Calculations with PBEsol in GPAW are used to find the pressure at which the change in volume per atom of ZnCdAsCl (R3m) matches -4.1 %, with a tolerance of 0.2 %. Runs were possible at 0.5, 1, 1.5 and 2 GPa only, and the discussion below is confined to these settings.

Beginning at 1 GPa, the first run returns -3.0 %. As the value exceeds the target and the direction of change is not yet known, a second run is carried out at 2 GPa. It gives -5.3 %. A straight line through the last two results reaches the target at about 1.48 GPa. The nearest available setting is 1.5 GPa, which gives -4.2 %. As this value is within the tolerance of the target, the search is concluded, having required three runs in total.